Electronic permittivity of MgZnSn2O6 (R3) as a function of pressure

At which pressure does the electronic permittivity of MgZnSn2O6 (R3) come to 4.253, within 0.005? I used PBEsol calculations in VASP to find out. I can only run the calculation at the following settings: 0, 2, 4, 6 and 8 GPa.

The first run, at 2 GPa, gives 4.278. The value is too high. With a single run the direction is not yet clear, so I tried 6 GPa next, which gives 4.232. Taking the last two runs and joining them by a straight line gives about 4.2 GPa for the target. Running 4 GPa, the closest available, gives 4.254. I stopped here: 4 GPa gives 4.254, which meets the target.